The task is to bring the strain normal to the plane of Nb7Co6 (R-3m) to 0.691 %, within 0.100 %, by changing the biaxial strain in the (0001) plane. Each run is a PBE calculation in Quantum ESPRESSO 7.5. The available settings are -1.5, -0.75, +0.75 and +1.5 %. Runs at any other setting are not possible.

Our first calculation is at +1.5 %. It yields -1.133 %.

With the value too low, and knowing that a crystal that is stretched in a plane usually gets thinner across it, we choose -0.75 %. This run gives 0.626 %. The result lies within the tolerance of the target value. We stop.